Finding a set density among crystals of space group Pmm2

Task: among 11 crystals of space group Pmm2, find one with a density of 9.0 g/cm³, within 0.3 g/cm³. Method: r2SCAN. Program: VASP. One candidate per run.

Each candidate's mean atomic mass is already available:

| candidate | mean atomic mass (u) |
|---|---|
| AlGa3P3N | 42.9 |
| NbVNi6 | 62.0 |
| ZnCdSnO3 | 57.4 |
| WSiO4 | 46.0 |
| YSc2InN4 | 43.7 |
| YAlIn2N4 | 50.2 |
| LiScTeS | 52.9 |
| LuZrHf2 | 155.8 |
| ScCuTeO | 63.0 |
| Sr2CdGeO5 | 48.9 |
| InNi3Au3Sn | 125.1 |

Among crystals of space group Pmm2, a higher mean atomic mass mostly goes with a higher density, according to earlier results. We use this to choose the next candidate.

InNi3Au3Sn is calculated first. The density is 12.1 g/cm³. Above the target. Next candidate: NbVNi6, with a lower mean atomic mass of 62.0 u. Result: 9.0 g/cm³. It matches 9.0 g/cm³ within the tolerance. The search ends with this crystal.